The question here is at which biaxial strain in the (11-20) plane the band gap of LuAl3O6 (R3) comes to 4.663 eV, to within 0.010 eV. Calculations with PBE in VASP are used to find it. Calculations can be run only at the settings 0, +0.75, +1.5 and +2.25 %.

At +0.75 %, the first calculation yields 4.734 eV. This is too high, and a single run does not tell us which way to go, so we make a second run at +2.25 %. It gives 4.573 eV. If we draw a straight line through the last two results, it meets the target near +1.41 %. We therefore run at +1.5 %, the closest available setting, and obtain 4.657 eV. Since this falls within the tolerance, the search ends after three runs.